Which of the crystals that contain silicon has the wanted effective hole mass?

Which of 11 crystals that contain silicon has an effective hole mass of 1.853 mₑ, within 0.100 mₑ? We calculate the effective hole mass for one candidate at a time with LDA in SIESTA 5.4.2. The crystal structures had been relaxed beforehand with PBEsol. The table below summarizes what earlier calculations give for the band gap of each candidate.

```
candidate	structure	band gap (eV)
Si2PbC3	P6_3mc	0.4
Si7Ge5	Cm	0.4
Mg4Si2GeSnO12	P1	2.8
Hf3Si3N8	Imm2	1.4
Hf2SiGeO8	P-4m2	2.6
Si3GeO8	P2/m	3.6
Si4GeSn	C222	0.3
Hf2TiSiO8	Cmm2	2.0
Y3ScSi6N8O6	Cm	2.5
Ti2Pt2SiGe	R3m	0.9
Sc2Si3N4O3	P-42_1m	2.3
```

Earlier results for crystals that contain silicon show that those with a larger band gap mostly have a larger effective hole mass, which helps guide the choice here.

First up is Ti2Pt2SiGe, which gives 0.708 mₑ. Since the result is below the target, the next candidate should have a larger band gap. We pick Hf2TiSiO8 (2.0 eV), which gives 2.208 mₑ. A linear estimate from the last two results points to a band gap near 1.7 eV. The nearest remaining candidate is Hf3Si3N8, at 1.4 eV, which yields 1.897 mₑ. It therefore matches the target of 1.853 mₑ, and the search is complete.